This search looked for the biaxial strain in its plane at which VReS4 (single layer) had an effective electron mass of 0.538 mₑ, within 0.004 mₑ. All runs used AM05 in SIESTA 5.4.2. Runs could be carried out only at -2, 0, +1 and +2 %.

The search began with a run at −2 % and a result of 0.594 mₑ.

The opening run sat at one end of the range of settings, and its result was too high. That left settings on one side only, and the run at 0 % that followed gave 0.539 mₑ. This met the requirement, and no further runs were made.